Biaxial strain in the (001) plane needed for a chosen maximum atomic spin moment in Ba2NbFeO6 (P4/mmm)

At what biaxial strain in the (001) plane does the maximum atomic spin moment of Ba2NbFeO6 (P4/mmm) reach 3.53 μB, within 0.02 μB? Calculations with PBE in SIESTA 5.4.2 were used to find out. Bear in mind that we can only look at -3, -1.5, 0, +1.5 and +3 %, since those are the settings for which runs can be done here.

Starting from +3 %, the first result is 3.73 μB.
The first run sat at one end of the available settings and its value came out too high. That leaves only the settings on one side, so the next run uses 0 %, which gives 3.60 μB.
From the last two runs, a linear estimate places the target at about -1.6 %. At -1.5 %, the closest available setting, the result is 3.54 μB.
The run at -1.5 % gives 3.54 μB, which lies within tolerance of the target, so the search stops after three runs.